**Search for a target Young's modulus among crystals that contain aluminium**

Calculations with r2SCAN in the unnamed plane-wave code are used to find which of 16 crystals that contain aluminium has a Young's modulus of 106 GPa to within 10 GPa, treating one candidate at a time.

The table below lists the formation energy of each candidate, as obtained in earlier calculations.

```
candidate          structure  formation energy (eV/atom)
Al8CoCuRu2            P4/mmm                     -0.4236
AlB2SbP2                P3m1                     -0.0691
Al2CuRh              Heusler                     -0.6728
AlBiO3      cubic perovskite                     -2.1905
AlGa3Co4               Im-3m                     -0.2698
AlIn                    R-3m                      0.2164
AlGaO3                   R3c                     -2.6849
ZrAl2W3C2               P3m1                     -0.2079
ScZnAlO4                Imma                     -2.9933
La2ScAlO6                R-3                     -3.7113
Ti3Al2Mo3                R32                     -0.2896
Al3CuAg                 P3m1                     -0.0524
Zr5HfAl2N2              Amm2                     -1.0952
Al3Ag                 I4/mmm                      0.0629
Al2Se3                  Immm                     -0.8338
AlGaO3                   R32                     -2.6791
```

Earlier results for crystals that contain aluminium show that those with a higher formation energy mostly have a lower Young's modulus. This guides the choice of candidates.

For AlGaO3 (R32), the first candidate, the result is 330 GPa. Because the result lies above the target, the choice falls on a crystal with a higher formation energy, namely AlIn (0.2164 eV/atom). The calculated value is 14 GPa. On a linear estimate from the last two results, the target corresponds to a formation energy of about -0.6266 eV/atom. The nearest remaining candidate is Al2CuRh, with -0.6728 eV/atom. It gives 162 GPa. The straight line defined by the two most recent results reaches the target at a formation energy near -0.3363 eV/atom. Accordingly, Ti3Al2Mo3 is calculated next, its formation energy of -0.2896 eV/atom being the closest among those left. The result is 167 GPa. The result for Ti3Al2Mo3 departs from the expected trend and lies further from the target. This indicates that the formation energy alone does not govern the outcome. The search proceeds nonetheless. To bring the result down, a candidate with a higher formation energy is needed. The next calculation is for Al3Ag, with a formation energy of 0.0629 eV/atom, and gives 81 GPa. From the last two results, a straight line gives a formation energy of about -0.0396 eV/atom as the estimate for the target. The candidate closest to it among those remaining is Al3CuAg (-0.0524 eV/atom), for which the calculation gives 106 GPa. This lies within the tolerance, and the crystal is accordingly the one being looked for.